Goal: find which of 8 crystals that contain arsenic has a volume per atom of 38.8 Å³, within 0.4 Å³. We calculate the volume per atom one candidate at a time with PET-MAD-S 1.6+D3(BJ) in UPET. Each candidate comes with a known mean atomic mass, as follows:

```
candidate      structure  mean atomic mass (u)
NaZnAs            P4/nmm                 54.43
ScAs         zinc blende                 59.94
LiBeAs            P4/nmm                 30.29
Al3GaAs3P            R3m                 50.80
Ba2ZnAs2            Ibam                 97.98
SbAsI6                R3                119.76
Al2SbAs              R3m                 62.66
AlIn3SbAsP2         Pmm2                 78.76
```

Within crystals that contain arsenic, earlier results show that a higher mean atomic mass mostly means a larger volume per atom. The search relies on this rule for these crystals only. We start with LiBeAs and get 13.9 Å³. Since the value is too low, we try SbAsI6, which has a higher mean atomic mass (119.76 u). Result: 38.8 Å³. That settles it. This crystal is the one sought, found after two runs.